**Selecting from crystals of two elements by elastic constant C11**

This search covers 9 crystals of two elements. It seeks an elastic constant C11 of 78.6 GPa (tolerance 7.0 GPa) and calculates it with PET-MAD-S 1.6 in UPET 0.3.1 for one candidate at a time.

The mean nearest-neighbour distance of each candidate, known from earlier calculations:

```
candidate,structure,mean nearest-neighbour distance (Å)
TiAl3,I4/mmm,2.7062
LaAs,rock salt,3.0766
Cs2S,P6_3/mmc,3.5381
BeAu,P2_13,2.5131
NbCu,P4/nmm,2.6550
La3Mg,Cu3Au type,3.5992
GeTe,R3m,2.8266
Al6Ru,R-3,2.6536
LiI,rock salt,2.9942
```

Earlier results for crystals of two elements show that those with a larger mean nearest-neighbour distance mostly have a lower elastic constant C11. This guides the choice here.

Calculated first, LiI has an elastic constant C11 of 38.2 GPa. Too low. Next comes GeTe, with a smaller mean nearest-neighbour distance of 2.8266 Å, giving 83.3 GPa. This is the crystal that was sought, and the search ends.